### Search among crystals that contain yttrium for a specified volume per atom

The aim of this search is to identify, among 14 crystals that contain yttrium, one whose volume per atom equals 18.6 Å³ to within 0.6 Å³. Each candidate was calculated individually with the unnamed plane-wave code at the PBE level. The candidates and their known mean atomic mass are as follows.

| candidate | mean atomic mass (u) |
|---|---|
| LiY3 (Fm-3m) | 68.41 |
| YPtC2N2 (P-1) | 56.00 |
| Y3BO4 (Pm-3m) | 42.69 |
| Y3ScO6 (R3m) | 40.77 |
| Y2S (I4_1/amd) | 69.96 |
| YPdF2 (P-3m1) | 58.33 |
| Y3Ti (Cu3Au type) | 78.65 |
| KYMg6 (Amm2) | 34.23 |
| YF (R-3m) | 53.95 |
| YRuW3 (cubic perovskite) | 148.30 |
| Y3TaF2 (P-62m) | 80.94 |
| Y3AlN4 (I4/mmm) | 43.72 |
| YNb2O5 (P6/mmm) | 44.34 |
| YZr2O2 (P-6m2) | 60.67 |

For crystals that contain yttrium, earlier calculations indicate that the volume per atom is mostly larger where the mean atomic mass is higher. This relation informed the order in which candidates were examined.

The first candidate is Y3AlN4, for which the volume per atom comes out at 13.5 Å³. Being below the target, this result points to a higher mean atomic mass. LiY3, with 68.41 u, was therefore calculated next and gives 29.7 Å³. From the last two results, a linear estimate gives a mean atomic mass of approximately 51.49 u. Among the candidates not yet calculated, YF (53.95 u) is nearest, and its value is 19.8 Å³. Since the result is too high, a candidate with a lower mean atomic mass was selected, namely YNb2O5 (44.34 u), which gives 18.7 Å³. This crystal meets the requirement, and no further candidates were examined.